Find the thickness of a film with (10-10) faces for which the mean nearest-neighbour distance of W2Mo (CdI2 type) is 2.62 Å, to within 0.01 Å. The mean nearest-neighbour distance comes from PET-OMAD-S calculations in UPET 0.3.1. The available settings are 3.9, 7.7, 11.6 and 15.4 Å. There are no runs at any other setting.

The first run is at 15.4 Å and gives 2.64 Å. We started at one end of the settings and landed too high. So the search continues on the only side left, with 11.6 Å, giving 2.62 Å. That is within the tolerance, so the search stops here.